### The biaxial strain in its plane required for a given electron affinity of Sc2PICl2 (single layer)

The aim is to establish the biaxial strain in its plane for which the electron affinity of Sc2PICl2 (single layer) lies within 0.01 eV of 3.82 eV. To this end, runs at several settings were made with PBEsol in CP2K. It should be understood that results can be obtained solely at -3, -1.5, 0, +1.5 and +3 %.

The first run, at 0 %, gives 3.86 eV. The result lies above the target. To establish which way to move, a second run is made at -1.5 %, yielding 3.91 eV. According to a straight line through the last two points, the target lies at about +1.2 %. Of the available settings, +1.5 % is nearest. It yields 3.82 eV. The result is thus close enough to the target, and the search is complete after three runs.